### A search among crystals that contain iodine for a given density

The search covers 11 crystals that contain iodine, with a density of 4.365 g/cm³, within 0.100 g/cm³, as the aim. One candidate at a time is calculated with PET-OMAD-S in UPET. The table gives the known mean atomic mass of each candidate.

| candidate | mean atomic mass (u) |
|---|---|
| BiSeI (Pnma) | 138.3 |
| Na3I2Br (P-3m1) | 67.1 |
| KIO4 (I4_1/a) | 38.3 |
| CdSnSbI (Pmmn) | 119.9 |
| SrCaAsI (Pmm2) | 82.4 |
| CsK3I4 (Pm-3m) | 94.7 |
| Na4HI3 (Pm-3m) | 59.2 |
| Rb2SnI3Br3 (Fmm2) | 101.1 |
| LaIO (P4/nmm) | 93.9 |
| CsK3I2Cl2 (I4/mmm) | 71.9 |
| KHgI3 (cubic perovskite) | 124.1 |

In crystals that contain iodine, as earlier results show, the density mostly rises with the mean atomic mass, being higher where the mean atomic mass is higher, and the choice follows this.

1. First, Na4HI3 is calculated, giving 3.249 g/cm³.
2. Since the result is too low, SrCaAsI is taken next, with its higher mean atomic mass of 82.4 u. It gives 3.168 g/cm³.
3. Contrary to the rule of thumb, SrCaAsI lies further from the target, which shows that the mean atomic mass does not decide alone. The search continues. Since the result is too low, Rb2SnI3Br3 is taken next, with its higher mean atomic mass of 101.1 u. It gives 4.429 g/cm³.

The crystal sought is thus found, its value meeting the target of 4.365 g/cm³ within the tolerance.